Finding the biaxial strain in the (001) plane at which AlGa (C2/m) reaches a set volume per atom

Aim: find the biaxial strain in the (001) plane at which the volume per atom of AlGa (C2/m) reaches 16.933 Å³, within 0.030 Å³. Calculations with PBEsol in SIESTA answer this. Runs are possible only at 0, +1, +2 and +3 %.

First run at +3 %. Result: 17.319 Å³. The value so far is too high. Since stretching a crystal usually gives it more volume, the next setting is +1 %. It gives 16.950 Å³. This matches 16.933 Å³ within the tolerance. The search stops after two runs.